I tried to determine the biaxial strain in the (10-10) plane at which MoN (WC type) reaches a volume per atom of 10.087 Å³, allowing a deviation of 0.010 Å³. All runs were done with SevenNet-0 in SevenNet 0.13.0. I could only run the calculations at -3, -2, -1 and 0 %.

The first calculation was at 0 %, and the result was 10.261 Å³.

Because stretching a crystal usually gives it more volume, and my value was too high, I tried -2 % next and obtained 10.088 Å³.

Because this result is within the tolerance of the target, I did not need any further runs.